Question: which of 17 crystals that contain lead has an elastic constant C11 of 65 GPa, within 8 GPa? The elastic constant C11 is calculated with PBEsol in the unnamed plane-wave code, one candidate at a time.

Earlier calculations give the following values of the formation energy for the candidates.

| candidate | formation energy (eV/atom) |
|---|---|
| BaSn2PbO6 (P4/mmm) | -1.8614 |
| Ba2SnPbO6 (P4/mmm) | -2.0173 |
| Nb2PbC (P6_3/mmc) | -0.3696 |
| Ba2TiPbO6 (P4/mmm) | -2.4563 |
| PtPbTeSe (P4/mmm) | -0.0814 |
| Ba3ZrPb2O9 (P-3m1) | -2.3098 |
| TiSnPb2O6 (P4mm) | -1.9185 |
| MgPb3Te2Se2 (R3m) | -0.5734 |
| CaPbO3 (R-3) | -1.8442 |
| Si3Ge4Pb (R3m) | 0.1516 |
| K4PbP2 (R-3m) | -0.1034 |
| CdPb2SeS2 (P-3m1) | -0.5292 |
| NiCu2Pb (Heusler) | 0.2873 |
| ZnPdRuPb (P4mm) | 0.0348 |
| GePb (wurtzite) | 0.3127 |
| TiZn2PbO6 (R3) | -1.7456 |
| Ge11Pb (P3m1) | 0.0946 |

Earlier results for crystals that contain lead show that those with a higher formation energy mostly have a lower elastic constant C11. This guides the choice of candidates.

Starting with NiCu2Pb gives 112 GPa. Above target, so the next choice is GePb, with a higher formation energy of 0.3127 eV/atom. It yields 69 GPa. This is within the tolerance of the target, so this crystal is the one sought.